Which of the crystals of space group R-3c that contain oxygen comes closest to the wanted longitudinal speed of sound

Among 9 crystals of space group R-3c that contain oxygen, one is sought whose longitudinal speed of sound equals 7.03 km/s to within 0.20 km/s. Candidates are calculated one by one with r2SCAN in VASP 6.6.1. The mean atomic mass of each candidate is already known and is listed below.

| candidate | mean atomic mass (u) |
|---|---|
| SO3 | 20.01 |
| WO3 | 57.96 |
| La2O3 | 65.16 |
| CdSiO3 | 37.70 |
| Ga2O3 | 37.49 |
| Al2O3 | 20.39 |
| TeO3 | 43.90 |
| SeO3 | 31.74 |
| LaAlO3 | 42.78 |

For crystals of space group R-3c that contain oxygen, earlier results indicate that the longitudinal speed of sound is mostly lower where the mean atomic mass is higher. This serves as a guide.

1. The calculation for SeO3, the first candidate, yields 7.83 km/s.
2. This is too high, so a crystal with a higher mean atomic mass is next: Ga2O3, with 37.49 u. It gives 7.59 km/s.
3. To bring the value down, a candidate with a higher mean atomic mass is taken: LaAlO3, at 42.78 u. The result is 6.97 km/s.

This crystal fulfils the condition. The search ends after three runs.